Question: which of the 13 crystals of three elements has a Sommerfeld coefficient of 3.7 mJ/(K²·mol of atoms), within 0.1 mJ/(K²·mol of atoms)? I calculate the Sommerfeld coefficient with PBEsol+DMFT in w2dynamics, one candidate at a time. The structures were relaxed beforehand with r2SCAN+D3(BJ), not with the method used here. The DMFT results are for the paramagnetic state at 600 K. The maximum instantaneous d-shell moment of every candidate is known from earlier calculations. I list them here.

```
candidate,max. instantaneous moment of a d shell (μB)
TiTeSe (P2_1/m),1.51
TiNbSe (P4/nmm),1.74
PdTeSe (P3m1),0.87
NbBSe (R-3m),1.68
TiWS4 (Cm),1.51
V3SnSe8 (P-3m1),2.00
NiPt2Se6 (R-3),1.10
TaMoS4 (P-3m1),1.74
VS6N2 (R3),1.79
HfNb2Te6 (P-31m),1.78
Hf2NbTe6 (P-31m),1.79
TiSeS (P6_3mc),1.46
Nb2S3O (Pm),1.65
```

Earlier results for crystals of three elements show that those with a larger maximum instantaneous d-shell moment mostly have a larger Sommerfeld coefficient. I use this to choose the next candidate.

I begin with HfNb2Te6 and get 1.7 mJ/(K²·mol of atoms).

Below target, so I go to V3SnSe8, with a larger maximum instantaneous d-shell moment of 2.00 μB, and get 3.7 mJ/(K²·mol of atoms).

This is the crystal sought. Search finished after two runs.